Here the task is to tune the strain along [11-20] under uniaxial stress until the maximum zone-centre phonon frequency without LO shift of GaSb (wurtzite) is 229.22 cm⁻¹, within 0.40 cm⁻¹. The runs are done with r2SCAN in VASP. In this exercise, calculations are limited to -2.4, -1.2, 0, +1.2 and +2.4 %.

We start at 0 % and get 224.95 cm⁻¹. The value lies below the target, and one run alone does not show the direction. So we also calculate at -2.4 % and get 232.16 cm⁻¹. The linear estimate from the last two runs is about -1.4 %. Of the available settings, -1.2 % is nearest. It gives 229.15 cm⁻¹. This lies within the tolerance of the target, so no further runs are needed.